Finding the share of Zn replaced by Hg that gives ZnS (zinc blende) a chosen Young's modulus

For ZnS (zinc blende), we search for the share of Zn replaced by Hg that brings the Young's modulus to 42 GPa, accepting any result within 2 GPa. All runs use PBEsol in Quantum ESPRESSO. Runs are available at 0, 25, 50, 75 and 100 % and at no other settings.

Starting at 25 %, we get a result of 74 GPa. Since the result is above the target and one run gives no direction, we add a run at 75 %, which yields 52 GPa. Drawing a straight line through the last two points puts the target near 98 %. We run the closest available setting, 100 %, and obtain 43 GPa. That is within the tolerance, and the search stops here, after three runs in total.